Problem: find a crystal among 12 crystals of space group R3 with an elastic constant C33 of 146.51 GPa, within 3.00 GPa. Method: calculate the elastic constant C33 with CHGNet 0.3.0 in the chgnet package, candidate by candidate. From earlier calculations we know the mean nearest-neighbour distance of each candidate. These values are collected below.

```
candidate   mean nearest-neighbour distance (Å)
ScFe2BiO6                                2.0484
Sc2FeRuO6                                2.0431
WSn3Pb3O12                               2.0937
LaScRuBiO6                               2.1396
ZrTiCoNiO6                               1.9946
LaFe2BiO6                                2.0872
AlFe2BiO6                                1.9977
VIr3O6                                   2.0382
LaScAlBiO6                               2.0441
La2TiBiO6                                2.1373
CrFe3O6                                  1.9914
ZrFe2PbO6                                2.0590
```

The choice is guided by earlier results for crystals of space group R3, in which a larger mean nearest-neighbour distance mostly comes with a lower elastic constant C33.

Our first choice is LaFe2BiO6, and its elastic constant C33 is 105.22 GPa. Too low. A smaller mean nearest-neighbour distance should help, so the next candidate is VIr3O6, with a mean nearest-neighbour distance of 2.0382 Å. It gives 162.60 GPa. The linear estimate from the last two results is a mean nearest-neighbour distance of about 2.0519 Å. Of the crystals left, ScFe2BiO6, at 2.0484 Å, is nearest, and it gives 130.31 GPa. A straight line through the last two results puts the target at a mean nearest-neighbour distance of about 2.0433 Å. Among the remaining candidates, Sc2FeRuO6 comes nearest, with 2.0431 Å, and gives 147.50 GPa. No further crystals need to be checked, since this one is within the tolerance of the target.